Strain along [100] under uniaxial stress required for a target mean nearest-neighbour distance in Zn2Al3InO8 (Cm)

The question addressed is at which strain along [100] under uniaxial stress the mean nearest-neighbour distance of Zn2Al3InO8 (Cm) comes to 1.937 Å, within 0.001 Å. It is answered with PBE calculations in VASP 6.6.1. Runs are possible only at the following settings: -1, 0, +1 and +2 %.

The first run, at 0 %, gives 1.929 Å.

The value obtained so far is too low. Since stretching a crystal usually moves its atoms apart, +2 % was run next, and 1.937 Å was obtained.

The result is close enough to 1.937 Å, so the search is ended. In total, two runs were made.